11 crystals that contain lutetium are candidates. Target minimum direct gap: 4.00 eV, within 0.07 eV. Each is calculated in turn with LDA (VWN) in FLEUR. Before these runs, each structure was relaxed with PBE.

Mean atomic mass, already known, for each candidate:

<table>
<tr><th>candidate</th><th>structure</th><th>mean atomic mass (u)</th></tr>
<tr><td>LuNbO4</td><td>P2_1</td><td>55</td></tr>
<tr><td>LuTaO4</td><td>P-4m2</td><td>70</td></tr>
<tr><td>LaLuAl2O6</td><td>Imm2</td><td>46</td></tr>
<tr><td>RbLuSe2</td><td>R-3m</td><td>105</td></tr>
<tr><td>LuYSe2F2</td><td>R-3m</td><td>77</td></tr>
<tr><td>LuAlO3</td><td>I4/mcm</td><td>50</td></tr>
<tr><td>LaLu2ScO6</td><td>P3m1</td><td>63</td></tr>
<tr><td>Lu2O3</td><td>P-3m1</td><td>80</td></tr>
<tr><td>LaLuSO2</td><td>P3m1</td><td>76</td></tr>
<tr><td>LuTaO4</td><td>P2_1</td><td>70</td></tr>
<tr><td>LuHS</td><td>P4/nmm</td><td>69</td></tr>
</table>

For crystals that contain lutetium, earlier results link a higher mean atomic mass mostly to a smaller minimum direct gap, which guides the next choice.

Start with LuTaO4 (P-4m2). Its minimum direct gap is 2.60 eV. The result is too low, so LuAlO3 follows, its mean atomic mass lower at 50 u. Result 3.92 eV. Linear estimate from the last two results: mean atomic mass about 49 u. Closest remaining is LaLuAl2O6, at 46 u, giving 4.29 eV. The search stops here. Judging by the results so far and the rule that guided the search, the wanted crystal has a mean atomic mass between 46 u and 50 u. None of the candidates not yet tried is in that range. The closest so far is LuAlO3, with 3.92 eV.